This brief records a search among 11 crystals of space group C222 for a density of 3.52 g/cm³ (tolerance 0.20 g/cm³). Each candidate is calculated in turn with MACE 0.3.16 at the MACE-MPA-0 level.

Each candidate is listed below together with its known mean atomic mass.

```
candidate      mean atomic mass (u)
Zr2Ni2PtRuSi4                    71
AlGa5As6                         69
HfNb2O6                          51
Al3P2N                           26
Cr2MoGe6                         71
Ti3WO8                           38
Ti2Al4W3                         84
Ti2GeO6                          29
V2Zn5Al                          57
MgZn8CuO10                       39
HfSi2O6                          37
```

For crystals of space group C222, previous results indicate that the density is mostly higher where the mean atomic mass is higher. The choice of candidates is guided accordingly.

1. MgZn8CuO10 is calculated first. Its density is 5.16 g/cm³.
2. The value lies above the target. Moving to a lower mean atomic mass, the next choice is Ti2GeO6 (mean atomic mass: 29 u), with the result 2.54 g/cm³.
3. On a linear estimate from the last two results, a mean atomic mass of roughly 33 u is required. The nearest remaining candidate is HfSi2O6, at 37 u, which yields 3.57 g/cm³.

This is the crystal that was sought, and the search ends here.